**Determination of the biaxial strain in the (11-20) plane at which HgTe (wurtzite) attains a prescribed volume per atom**

The aim is to find the biaxial strain in the (11-20) plane that brings the volume per atom of HgTe (wurtzite) to 37.4 Å³, within 0.1 Å³. This is done by a sequence of calculations with PBE in VASP. The settings open to calculation are restricted to -1.2, 0, +1.2 and +2.4 %.

The starting point is 0 %, for which 36.9 Å³ is found. The value obtained so far is too low. Since stretching a crystal usually gives it more volume, the next run is made at +2.4 %, which gives 37.9 Å³. A straight line drawn through the last two points meets the target at about +1.2 %. The next run is carried out at the nearest available setting, +1.2 %, with the result 37.4 Å³. This value lies within the tolerance of the target, so the search is concluded after three runs.

The following table records all of the runs described above, in chronological order.

```
strain (%)  volume per atom (Å³)
0                           36.9
2.4                         37.9
1.2                         37.4
```